We look for a crystal with a Debye temperature of 668.72 K, give or take 20.00 K, among 10 crystals of four elements. The Debye temperature is computed for one candidate after another, with PET-OMat-S in UPET. We already have the mean nearest-neighbour distance for all candidates from earlier calculations. Here they are:

```
candidate,structure,mean nearest-neighbour distance (Å)
VAlCoCu,P4mm,2.4950
AlIn2BiAs2,Cm,2.6137
TiNbCr2N2,P4mm,2.0412
TiNb2CN2,P-3m1,2.1735
Al3SbAsP,Imm2,2.4889
CaScTlN2,R3m,2.2848
TiNi6Ir2Si3,Pm,2.3764
HfSi3Ge2C2,P3m1,2.1335
Cs2AgSbBr6,Fm-3m,3.0703
Li6VPO8,Pm,1.7682
```

For crystals of four elements, earlier calculations suggest that the mean nearest-neighbour distance and the Debye temperature tend to move in opposite directions: a larger mean nearest-neighbour distance mostly means a lower Debye temperature. That guides which candidate to try. The first candidate is VAlCoCu, and its Debye temperature comes out as 448.52 K. Below the target. TiNbCr2N2 has a smaller mean nearest-neighbour distance, 2.0412 Å, and gives 682.57 K. This is the crystal we were looking for, so the search stops here.